Search over pressure for a target density of SrZn2Sb2 (P-3m1)

The question here is at which pressure the density of SrZn2Sb2 (P-3m1) comes within 0.020 g/cm³ of 5.977 g/cm³. I answered it with PBEsol calculations in VASP. My runs can be set up at 0, 1, 2 and 4 GPa and nowhere else.

My first run was at 0 GPa, and the result is 5.797 g/cm³. So far the value is too low. Since pressure raises the density, I moved to 2 GPa, which gives 6.025 g/cm³. The target lies between the results at 0 GPa and 2 GPa, so I ran 1 GPa, which lies between them. It gives 5.915 g/cm³. Between the adjacent settings 1 GPa and 2 GPa, the results bracket 5.977 g/cm³, but both miss it by more than the tolerance. The closest is 2 GPa, which gives 6.025 g/cm³. Interpolating linearly, I would expect 5.977 g/cm³ at about 1.6 GPa.

All runs are collected in the following table in the order in which they were carried out.

| pressure (GPa) | density (g/cm³) |
|---|---|
| 0 | 5.797 |
| 2 | 6.025 |
| 1 | 5.915 |